Among 12 crystals of 5 elements, we look for one with a volume per atom of 13.6 Å³, within 0.6 Å³. The volume per atom is calculated for one candidate at a time with PBEsol in GPAW 26.7.0.

To guide the choice, the table below gives the mean atomic mass of each candidate, which is known in advance.

\begin{tabular}{lrr}
\hline
candidate & structure & mean atomic mass (u) \\
\hline
Au2HgSiTe3S & Cm & 129.7 \\
Cd2Pb2TeSe2S & P4/mmm & 119.6 \\
Cd2SnPb5Te6Se2 & Fmmm & 143.9 \\
Be2SiGeAs3P & P1 & 46.8 \\
Ni3Pd2PtSiGe2 & Pm & 84.1 \\
Ba2LaInCu2O7 & Pmm2 & 59.0 \\
SrNbCrPbO6 & F-43m & 53.6 \\
SrCaScReO6 & F-43m & 45.5 \\
MgZn2CdSe2S2 & Cm & 61.2 \\
Mg2ZnCdSeS3 & Amm2 & 50.2 \\
TaNb3Ge4Bi2Sb2 & I4mm & 117.6 \\
TiSi2GeN4O2 & P1 & 26.5 \\
\hline
\end{tabular}

Among crystals of 5 elements, a higher mean atomic mass has mostly gone together with a larger volume per atom in earlier results, and the search makes use of this.

The first candidate is Mg2ZnCdSeS3, whose volume per atom comes out at 23.0 Å³.

This is too high, so the next candidate should have a lower mean atomic mass: TiSi2GeN4O2, with 26.5 u. It gives 13.6 Å³.

This is close enough to the target of 13.6 Å³, so this crystal is the one the search was looking for, found after two runs.